We want the strain along [0001] under uniaxial stress at which the mean nearest-neighbour distance of InAlN2 (P3m1) comes to 1.964 Å, give or take 0.001 Å. Calculations with WC in Quantum ESPRESSO should tell us. Keep in mind that the calculations can only be done at -1, 0, +1 and +2 %.

We start at -1 % and get 1.950 Å. So far the result is too low. We know that stretching a crystal usually moves its atoms apart, so that points to +1 % as the next setting. It gives 1.959 Å.

From the last two runs, a linear estimate lands at about +2.1 %. The closest setting we can use is +2 %. Result: 1.964 Å. Close enough to the target of 1.964 Å, so we are done after three runs.